Objective: find the biaxial strain in the (001) plane at which the volume per atom of SiGeAs2Cl2 (C2) reaches 29.75 Å³ within 0.03 Å³. Each run is a PBE+D3(BJ) calculation in Quantum ESPRESSO. Runs are available only at the following settings: 0, +0.75, +1.5 and +2.25 %.

Run 1, at 0 %: 29.34 Å³. The current result is too low. It is known that stretching a crystal usually gives it more volume. Accordingly, +0.75 % is chosen next. Result: 29.54 Å³. The last two results, joined by a straight line, put the target near +1.54 %. The run is made at +1.5 %, the closest available setting, and gives 29.75 Å³. This value lies within the tolerance around the target of 29.75 Å³, so the search stops here.